### Matching a wanted ionisation energy among films that contain gallium

We have 12 films that contain gallium and want one with an ionisation energy of 6.073 eV, give or take 0.040 eV. Each candidate gets its own PBEsol calculation in SIESTA 5.4.2. Before these calculations, r2SCAN relaxes the crystal structures.

The following table collects the band gap of each candidate, as known from earlier calculations.

```json
[
  {"candidate": "AlGa2N3(100)", "crystal structure": "Cmc2_1", "film": "14.2 Å", "band gap (eV)": 2.406},
  {"candidate": "AlGa2As2P(010)", "crystal structure": "Cm", "film": "5.9 Å", "band gap (eV)": 0.358},
  {"candidate": "Ga2In3Sb2As3(11-20)", "crystal structure": "R3m", "film": "6.5 Å", "band gap (eV)": 0.350},
  {"candidate": "AlGaInAs3(11-20)", "crystal structure": "P3m1", "film": "8.3 Å", "band gap (eV)": 1.188},
  {"candidate": "ScAl2GaO6(10-10)", "crystal structure": "P-3m1", "film": "10.9 Å", "band gap (eV)": 2.466},
  {"candidate": "AlGa3InP5(11-20)", "crystal structure": "R3m", "film": "3.9 Å", "band gap (eV)": 1.982},
  {"candidate": "Ga4BSb2As3(11-20)", "crystal structure": "R3m", "film": "8.0 Å", "band gap (eV)": 0.619},
  {"candidate": "Ga3AlAs4(11-20)", "crystal structure": "P3m1", "film": "8.0 Å", "band gap (eV)": 1.517},
  {"candidate": "GaInAsN(11-20)", "crystal structure": "P3m1", "film": "5.6 Å", "band gap (eV)": 0.495},
  {"candidate": "GaInP2(11-20)", "crystal structure": "R3m", "film": "6.0 Å", "band gap (eV)": 0.548},
  {"candidate": "AlGaIn2P4(010)", "crystal structure": "Cm", "film": "8.0 Å", "band gap (eV)": 1.339},
  {"candidate": "AlGaAsP(010)", "crystal structure": "Cm", "film": "11.8 Å", "band gap (eV)": 1.028}
]
```

Earlier results for films that contain gallium show that those with a larger band gap mostly have a higher ionisation energy as well. This trend guides the choice of candidates.

Ga4BSb2As3(11-20) goes first, with an ionisation energy of 4.737 eV. Too low. We turn to AlGa2N3(100), whose band gap is larger at 2.406 eV, and obtain 5.899 eV. To raise the value, we try ScAl2GaO6(10-10), with a band gap of 2.466 eV, which is larger. It returns 6.060 eV. This is the crystal the search is after, found after three runs.